At which strain along a shortest lattice vector under uniaxial stress does the minimum direct gap of HfSeS (single layer) reach 0.82 eV, within 0.02 eV? We answer this with SCAN calculations in VASP. A relaxation with LDA provides the crystal structures for these calculations. The workflow accepts only -1.6, -0.8, 0, +0.8 and +1.6 % as settings, so the answer has to come from this list.

Our first run uses 0 % and returns 1.00 eV. Since the value is too high and one point gives no direction, we add a run at −0.8 %, which yields 0.91 eV. The linear estimate from the last two runs points to about −1.60 %, so we run the nearest setting, −1.6 %, and get 0.81 eV. With this result inside the tolerance, the search is complete.